The target is a minimum optical phonon frequency of 49 cm⁻¹, within 4 cm⁻¹, among 13 crystals of space group R3m. Each candidate is calculated in turn with PET-MAD-S 1.6, using UPET 0.3.1. Each candidate's mean nearest-neighbour distance, taken from earlier calculations, is shown in the following table.

| candidate | mean nearest-neighbour distance (Å) |
|---|---|
| Si3Ge5Pb2 | 2.49 |
| MgSiN2 | 1.78 |
| Al4InAs3P2 | 2.44 |
| GaAlAs2 | 2.46 |
| Al4SiC2 | 2.11 |
| Al5As2P3 | 2.39 |
| Hg5SeS4 | 2.58 |
| TiMoN2 | 1.95 |
| LuCuPF | 2.27 |
| Ge4Te3SeS4 | 2.55 |
| Si9GeSn6 | 2.46 |
| VGe2Sb | 2.58 |
| HfTi3CN3 | 2.15 |

Earlier results for crystals of space group R3m show that those with a larger mean nearest-neighbour distance mostly have a lower minimum optical phonon frequency. This guides the choice among the candidates. A first calculation, for GaAlAs2, yields 69 cm⁻¹. Too high a value calls for a larger mean nearest-neighbour distance. The candidate Ge4Te3SeS4, with 2.55 Å, is calculated next and gives 49 cm⁻¹. The search ends here, since this crystal meets the target of 49 cm⁻¹.